This section describes how I searched 16 crystals that contain indium for a maximum zone-centre phonon frequency without LO shift of 666.8 cm⁻¹ (within 20.0 cm⁻¹), computing the maximum zone-centre phonon frequency without LO shift for each candidate in turn with PET-OMat-S in UPET.

The table below gives the known mean atomic mass for every candidate.

```
candidate            mean atomic mass (u)
InAu2As2P (P3m1)                    114.9
InAu2PdSn4 (P2/m)                   136.3
Sc5In2N7 (C2/m)                      39.5
InGeSnSb3Te8 (Pm)                   120.9
AlIn3Bi2As2 (Cm)                    117.4
InAsTeS2 (Imm2)                      76.3
Mn3Ga2InNi6 (P-3m1)                  64.3
In6SbAs4P (P3m1)                     95.1
In3Ag5Au4 (P3m1)                    139.3
Al3GaIn2P6 (P3m1)                    47.2
In2GeTe2S2 (Imm2)                    88.8
Al2In3Bi2As3 (R3m)                  104.1
InCuAg2 (I4/mmm)                     98.5
AlGa2In2N5 (I-4m2)                   46.6
InNi3AuBi (P3m1)                    116.1
In7As6P (R3)                         91.7
```

For crystals that contain indium, earlier calculations show that the maximum zone-centre phonon frequency without LO shift mostly falls as the mean atomic mass rises: a higher mean atomic mass usually comes with a lower maximum zone-centre phonon frequency without LO shift. This guided my choice. The first candidate is InAsTeS2, whose maximum zone-centre phonon frequency without LO shift comes out as 317.8 cm⁻¹. The value is below the target. Moving to a lower mean atomic mass, I calculated AlGa2In2N5, whose mean atomic mass is 46.6 u, and found 678.0 cm⁻¹. The search therefore ends here, with this crystal as the one sought.